Calculations in VASP with r2SCAN are used here. They should find the biaxial strain in the (001) plane at which ZrN (rock salt) reaches a Fermi velocity of 10.17 ×10⁵ m/s, within 0.02 ×10⁵ m/s. Each run must use one of the listed settings. These are -0.75, 0, +0.75 and +1.5 %.

The first run, at −0.75 %, gives 10.51 ×10⁵ m/s. At the end of the range, the first run gave a value that is too high. That leaves settings on one side only. Next is 0 %, which gives 10.47 ×10⁵ m/s. That step went the right way, but not far enough. So +0.75 %, further on, comes next. It gives 10.32 ×10⁵ m/s. A straight line through the last two runs reaches the target near +1.50 %. The closest available setting is +1.5 %. It gives 10.18 ×10⁵ m/s. That is close enough to 10.17 ×10⁵ m/s. The search stops after four runs.